# Screening films that contain antimony for a target ionisation energy

Which of 12 films that contain antimony reaches an ionisation energy of 4.76 eV, within 0.02 eV? To answer this, I computed the ionisation energy of one candidate at a time with PBE in GPAW.

From earlier calculations, I compiled the band gap of all candidates, as listed below.

| candidate | crystal structure | film | band gap (eV) |
|---|---|---|---|
| LiSbSe2(010) | Cm | 8.6 Å | 0.4 |
| Ga2BiSb(11-20) | R3m | 9.0 Å | 0.3 |
| GaIn2SbAs2(010) | Imm2 | 6.5 Å | 0.3 |
| Ga3SbAs2(010) | Imm2 | 12.6 Å | 0.6 |
| Al3Ga2Sb3As2(010) | Cm | 8.5 Å | 0.9 |
| Al5GaSb6(010) | Cm | 13.2 Å | 0.7 |
| Al3Ga3Bi2SbAs3(010) | Cm | 12.8 Å | 0.6 |
| Sb4Te5Se(010) | Cm | 4.2 Å | 1.5 |
| Co2SbAsS2(001) | P2_1 | 11.5 Å | 0.2 |
| Al3SbAsP(010) | Imm2 | 8.2 Å | 0.7 |
| In4SbAsP2(010) | Cm | 10.9 Å | 0.7 |
| BiSbO4(010) | Cmmm | 7.4 Å | 1.6 |

Earlier results for films that contain antimony show that those with a larger band gap mostly have a higher ionisation energy. I used this trend to guide the choice of candidates.

1. The first candidate was Sb4Te5Se(010), for which I obtained an ionisation energy of 5.01 eV.
2. The value exceeds the target. I therefore chose a candidate with a smaller band gap, namely Al3Ga2Sb3As2(010) (0.9 eV), and obtained 4.91 eV.
3. That is too high. Moving to a smaller band gap, I calculated Al5GaSb6(010), whose band gap is 0.7 eV, and found 4.77 eV.

This agrees with 4.76 eV within the tolerance, so no further candidates needed to be examined.